### Identifying a crystal with a given shear modulus among crystals of space group Pm-3m

We search 11 crystals of space group Pm-3m for one with a shear modulus of 81 GPa to within 5 GPa. Candidates are calculated one after another using PBE in VASP.

The mean nearest-neighbour distance of each candidate is known from earlier calculations and is listed in the following table.

\begin{tabular}{lr}
\hline
candidate & mean nearest-neighbour distance (Å) \\
\hline
Mg3SnSe4 & 2.841 \\
Na8S3O & 2.655 \\
Co4N & 2.015 \\
Cd4Se3S & 2.843 \\
BaB6 & 1.956 \\
Sr3SnO & 2.805 \\
Si & 2.531 \\
Ga3InN4 & 2.207 \\
K8Se3S & 3.296 \\
Hf3CrN4 & 2.240 \\
Sc3SnC & 2.455 \\
\hline
\end{tabular}

In crystals of space group Pm-3m, as earlier results show, those with a larger mean nearest-neighbour distance mostly have a lower shear modulus. The search is directed accordingly.

The search begins with Ga3InN4. Its shear modulus is 116 GPa. Because this is too high, the search moves to Sc3SnC, a crystal with a larger mean nearest-neighbour distance of 2.455 Å. Its result is 82 GPa. This crystal is therefore the one that was sought, and the search ends after two runs.